The question addressed here is which pressure gives Zn4SiGeSn2O12 (R3) a mean nearest-neighbour distance of 1.9126 Å, with a tolerance of 0.0010 Å. The answer is obtained from SevenNet-0 calculations in SevenNet 0.13.0. The set of admissible settings is restricted to 0, 2.5, 5 and 10 GPa.

A first calculation is carried out at 0 GPa. It gives 1.9281 Å.

With the value too high, the relation that pressure usually brings the atoms closer together determines the side on which to continue. The run at 5 GPa returns 1.9124 Å. This is sufficiently close to 1.9126 Å, and the search concludes at this point.